## Al2In3As5 (Cm): the biaxial strain in the (001) plane required for a given band gap

The question was at which biaxial strain in the (001) plane the band gap of Al2In3As5 (Cm) reaches 0.41 eV, within 0.01 eV. It was answered by calculations with PBEsol in VASP. Only -1.5, -0.75, 0, +0.75 and +1.5 % are available as settings for these runs.

The search was started at +1.5 %, where 0.34 eV was obtained. Since the first run already used an extreme setting and its value came out too low, the search could only continue in one direction. The next run was made at 0 %, which gave 0.41 eV. This agrees with the target of 0.41 eV within the tolerance. In total, two runs were made.